### Finding the biaxial strain in the (001) plane that gives Zn2Hg2Te3Se (Pm) a target mean nearest-neighbour distance

Which biaxial strain in the (001) plane brings the mean nearest-neighbour distance of Zn2Hg2Te3Se (Pm) to 2.653 Å, within 0.002 Å? Calculations with PBE in GPAW 26.7.0 can answer this. The available settings are limited to -2, -1, 0, +1 and +2 %, so the answer has to be taken from among these.

At 0 %, the calculation gives 2.663 Å.

At this point the result is too high. It is known that stretching a crystal usually moves its atoms apart, so the search moves to -1 %. This gives 2.653 Å. This lies within the tolerance, so the search ends here.